This search covers 9 crystals of space group Pmn2_1 that contain antimony. The target is a volume per atom of 18.1 Å³, within 0.5 Å³. PET-OMat-S calculations in UPET 0.3.1 are run for one candidate at a time. The following table gives the mean atomic mass of all candidates. These values were available before the search.

```
candidate     mean atomic mass (u)
CoSbS                         70.9
RuSbAs                        99.3
IrSbS                        115.3
In2SbAs                      106.6
CrFeBSb                       60.1
Al2SbAs                       62.7
GaCoAgSb                      89.6
Ga2In4Sb3As3                  99.1
CuAg2Sb                      100.3
```

Earlier results for crystals of space group Pmn2_1 that contain antimony show that those with a higher mean atomic mass mostly have a larger volume per atom. This trend guides the choice of candidates. First, CoSbS is calculated. The result is 17.2 Å³. The result falls short of the target. So we choose GaCoAgSb, whose mean atomic mass is higher at 89.6 u. Its result is 17.6 Å³. The tolerance is met by this crystal. The search took two runs in total.